The question in this section is which of 12 crystals that contain selenium has a shear modulus of 13.13 GPa, to within 0.80 GPa. The shear modulus was calculated one candidate at a time with PBEsol in VASP.

The volume per atom of each candidate is already known from earlier calculations and is listed in the table below.

| candidate | structure | volume per atom (Å³) |
|---|---|---|
| MgCdHgSe3 | P3m1 | 27.8 |
| ZnAlSbSe | R3m | 26.0 |
| MgCd5Te4Se2 | P3m1 | 32.0 |
| MgZnSe2 | Pmc2_1 | 24.3 |
| YAgSe2 | P3m1 | 25.3 |
| Mg4TeSe2S | I-42m | 26.8 |
| InAgSe2 | I-42d | 27.3 |
| Ca2MgSe3 | P-3m1 | 23.6 |
| Cd3HgSe2S2 | P3m1 | 26.7 |
| Zn2CdTe2Se | P3m1 | 28.0 |
| NiBiSe | P2_13 | 19.4 |
| CuSe2 | Pa-3 | 18.4 |

Among crystals that contain selenium, previous results show that the shear modulus is mostly lower where the volume per atom is larger, so the choice was guided by the volume per atom.

1. The search started with Zn2CdTe2Se, giving a shear modulus of 19.74 GPa.
2. Since the result is too high, I moved to MgCd5Te4Se2, whose volume per atom is larger at 32.0 Å³, and this gives 13.33 GPa.

With 13.33 GPa, MgCd5Te4Se2 is close enough to 13.13 GPa, and the search finished after two runs.